Selecting among crystals that contain iodine by mean nearest-neighbour distance

Target: a mean nearest-neighbour distance of 3.0479 Å, within 0.0600 Å, among 11 crystals that contain iodine. Each candidate is calculated with r2SCAN in the unnamed plane-wave code, one after the other.

Already known for every candidate is the mean atomic mass, listed here:

| candidate | structure | mean atomic mass (u) |
|---|---|---|
| Cs2SnI6 | Fm-3m | 127.3 |
| CuAg3I4 | P-43m | 111.8 |
| TlPbI3 | Cmcm | 158.5 |
| K4ICl3 | Pm-3m | 48.7 |
| NaBi4IO6 | P6/mmm | 90.2 |
| SnP2H5CI3 | Amm2 | 48.2 |
| NaCuAg2I4 | P-42m | 101.2 |
| Ag5I2N | R-3m | 100.9 |
| Cs2RbSn3I9 | P-3m1 | 123.3 |
| Cs4GeSnI11Cl | Cm | 119.7 |
| Cu2HIO | Pnma | 54.2 |

The choice of candidate follows a trend from earlier results for crystals that contain iodine: where the mean atomic mass is higher, the mean nearest-neighbour distance is mostly larger as well.

1. The first candidate is SnP2H5CI3, with a mean nearest-neighbour distance of 1.8466 Å.
2. The result is too low, so the next candidate has a higher mean atomic mass: Cs4GeSnI11Cl, with 119.7 u. It gives 3.0500 Å.

The value meets the target 3.0479 Å within the tolerance, so this crystal is the result of the search.